Take 16 crystals of space group P4/mmm. We look for a maximum zone-centre phonon frequency without LO shift of 672 cm⁻¹, with a tolerance of 30 cm⁻¹. We calculate one crystal after another with MACE-MPA-0 in MACE 0.3.16.

Before any run, we have the mean atomic mass of each candidate. It is listed below.

```
candidate  mean atomic mass (u)
Ca2CuBiO4                    52
InNi6Sn                      73
La2AlNiO6                    46
ZrHfMo2N4                    65
Y2ZnRh                       87
Fe2NiRu                      68
Cs2AlAuI6                   125
WMoO6                        47
Ti2GeSnO6                    38
Zn3CdO4                      47
Ta3Ru5W2                    142
Ca2TaSbO6                    48
Mg2ScNbO6                    28
KGdSn2O6                     53
Al6Ni5Rh                     47
Zn2SO                        45
```

Earlier results for crystals of space group P4/mmm show a trend. Those with a higher mean atomic mass mostly have a lower maximum zone-centre phonon frequency without LO shift. We use this to guide the choice.

First up is InNi6Sn, which gives 236 cm⁻¹. We fell short. So we pick Mg2ScNbO6, which has a lower mean atomic mass of 28 u. The result is 796 cm⁻¹. The last two results define a straight line. That line reaches the target near a mean atomic mass of 38 u. So we take Ti2GeSnO6, at 38 u, and get 689 cm⁻¹. This is close enough to 672 cm⁻¹. So this crystal is the one we wanted.